The volume per atom of GaAlN2 (P-4m2) should reach 10.91 Å³, within 0.01 Å³. The biaxial strain in the (001) plane needed for this is found from r2SCAN+rVV10 calculations in VASP. Calculations are available only at the following settings: -1, -0.5, 0, +0.5 and +1 %.

At 0 %, the first run yields 10.86 Å³. Because stretching a crystal usually gives it more volume and the value so far is too low, +0.5 % is the setting to try next. It gives 10.91 Å³. The target of 10.91 Å³ is thus met within the tolerance, and the search stops here.